Which share of S replaced by Te brings the lattice parameter a of HfS2 (single layer) to 3.683 Å, within 0.010 Å? The answer is sought with PBEsol in GPAW 26.7.0. Calculations are available only at the following settings: 0, 12.5, 50, 87.5 and 100 %.

At 12.5 %, the result is 3.632 Å.
This is too low, and one run does not show which way to go. A second run at 0 % gives 3.599 Å.
From the last two runs, a linear estimate gives about 32 %. The closest available setting, 50 %, yields 3.689 Å.
Here the result meets the tolerance, and the search ends.